**Biaxial strain in the (0001) plane needed for a given mean nearest-neighbour distance in HfSe2 (CdI2 type)**

For HfSe2 (CdI2 type), the aim is to locate the biaxial strain in the (0001) plane at which the mean nearest-neighbour distance equals 2.6350 Å within 0.0010 Å. The runs below were done with LDA in Quantum ESPRESSO 7.5. Calculations for this entry are available only at -3, -2, -1 and 0 %.

The opening run is made at 0 % and comes out at 2.6421 Å.

So far the result is too high. It is known that stretching a crystal usually moves its atoms apart, so -1 % is the natural next step, and it gives 2.6353 Å. The value is close enough to the target of 2.6350 Å, which ends the search after two runs.